Looking through crystals of space group P-6m2 that contain cadmium for a crystal with a given volume per atom

Using the unnamed code with PBE, we go through 11 crystals of space group P-6m2 that contain cadmium, one at a time, to find a volume per atom of 23.010 Å³ within 1.000 Å³. Below, each candidate is listed with its mean atomic mass, which we already know.

```
candidate  mean atomic mass (u)
Be2CdS3                      38
KCdCO3F                      33
NaInCd                       83
CdPb3Te2                    165
CdBr3                        88
MgCdS4                       44
CdO5                         32
Cd                          112
ZnCd2SeS2                    72
Be3Cd2O3                     37
Cd3I2                       118
```

Among crystals of space group P-6m2 that contain cadmium, a higher mean atomic mass has mostly gone with a larger volume per atom in earlier results, which helps us decide what to try. The search begins with CdPb3Te2, which gives 38.232 Å³. We need to come down, so we try a lower mean atomic mass: Cd at 112 u, which gives 22.968 Å³. That matches the target of 23.010 Å³, so this is the crystal we were looking for, found after two runs.